The search covers 12 films that contain chlorine. The goal is a minimum direct gap of 1.2 eV, within 0.2 eV. One by one, candidates get a PBEsol calculation in GPAW. Earlier calculations supply one number per candidate: its mean nearest-neighbour distance. The table gives these numbers.

```
candidate          crystal structure                               film  mean nearest-neighbour distance (Å)
Cs2HfCl6(111)                  Fm-3m                              5.9 Å                                 2.69
Rb2PdCl6(111)                  Fm-3m                             17.1 Å                                 2.57
LiAgCl2(001)                       –            11 Å, Li at the surface                                 2.54
Na3Ag2Cl5(001)                     –            14 Å, Ag at the surface                                 2.72
Ba2BrCl3(001)                      –             9 Å, Br at the surface                                 3.04
Sr2Cl3F(010)                       –             13 Å, F at the surface                                 2.70
K4NaCl5(001)                    I4/m                             12.3 Å                                 2.95
Si3GeCl(010)                       –  13 Å, H-capped, Cl at the surface                                 2.26
Cs2Ga2Br3Cl3(110)               Fmm2                             15.0 Å                                 2.70
BaClF(100)                    P4/nmm                              8.7 Å                                 2.73
CuAgCl2(001)                       –            11 Å, Cu at the surface                                 2.45
RbKCl2(110)                        –             9 Å, Rb at the surface                                 3.09
```

A rule of thumb guides the next pick. In earlier results for films that contain chlorine, those with a larger mean nearest-neighbour distance mostly have a larger minimum direct gap.

1. For RbKCl2(110), the first candidate, the minimum direct gap is 4.4 eV.
2. To bring the value down, we need a smaller mean nearest-neighbour distance. Cs2HfCl6(111) has 2.69 Å and gives 4.3 eV.
3. Too high. Si3GeCl(010) has a smaller mean nearest-neighbour distance, namely 2.26 Å, so it comes next. It gives 0.5 eV.
4. To bring the value up, we need a larger mean nearest-neighbour distance. CuAgCl2(001) has 2.45 Å and gives 0.9 eV.
5. A straight line through the last two results puts the target at a mean nearest-neighbour distance of about 2.59 Å. Of the crystals left, Rb2PdCl6(111) comes closest, at 2.57 Å. It gives 1.3 eV.

This is the crystal the search was looking for.